So for La2Al6AgAu (P4mm), we're looking for the strain along [010] under uniaxial stress where the density comes out at 6.034 g/cm³, within 0.005 g/cm³. The runs are PET-OMAD-S, done in UPET 0.3.1. We can't pick any setting we like. We can run at -2, -1, 0, +1 and +2 %, and only there.

We start at 0 %. That gives 6.061 g/cm³. Right now we are too high. Here is the physics: stretching a crystal usually lowers its density. That points to +2 %. The result is 6.010 g/cm³.

The straight line through the last two results reaches the target near +1.1 %. So next is +1 %, the closest we have. That gives 6.035 g/cm³. That is close enough to 6.034 g/cm³. The search is done after three runs.